CrMo5N6 (C2/m): biaxial strain in the (001) plane required for a given mean nearest-neighbour distance

Calculations with PBEsol in VASP are used to find the biaxial strain in the (001) plane at which the mean nearest-neighbour distance of CrMo5N6 (C2/m) equals 2.0886 Å to within 0.0010 Å. The search is confined to -3, -2, -1 and 0 %, since runs are possible at these settings only.

The first run, at −2 %, gives 2.0911 Å.

Status: the value is too high. It is known that stretching a crystal usually moves its atoms apart. Setting −3 % lies on the side this indicates, and its result is 2.0842 Å. Neither −3 % nor −2 % gives a result within tolerance, although the target of 2.0886 Å lies between them and no setting exists in between. The better of the two is −2 %, at 2.0911 Å. A linear estimate places the target at approximately −2.4 %.